The question is at which pressure the lattice parameter a of Mg4HfSiO8 (C2/m) reaches 10.32 Å, within 0.02 Å. I answered it with MACE-MPA-0 calculations in MACE. Any run would have to use one of 0, 4, 8, 12 and 16 GPa.

I started at 0 GPa. That gives 10.42 Å.

Right now the value is too high. Since pressure usually shortens the lattice parameters, I moved to 8 GPa. The value there is 10.25 Å.

A linear estimate through the last two runs points to about 4.7 GPa. 4 GPa is the nearest setting available, and it gives 10.33 Å.

That is close enough to the target of 10.32 Å, and I stopped there.

This table gives each run in the order I made it.

```
pressure (GPa)  a (Å)
0               10.42
8               10.25
4               10.33
```